To find the biaxial strain in the (11-20) plane giving LiAlO2 (R-3m) a density of 3.405 g/cm³ (tolerance 0.006 g/cm³), a series of rigid-ion Morse calculations was run in LAMMPS 22 Jul 2025. Settings other than -0.8, 0, +0.8 and +1.6 % cannot be run.

A first calculation at 0 % yields 3.445 g/cm³.

Stretching a crystal usually lowers its density, and the value so far is too high. The next run accordingly uses +0.8 % and yields 3.404 g/cm³.

The deviation from the target is within the tolerance, which ends the search.

Interpolated between the calculated settings, the point at which the value equals 3.405 g/cm³ lies at about +0.780 %.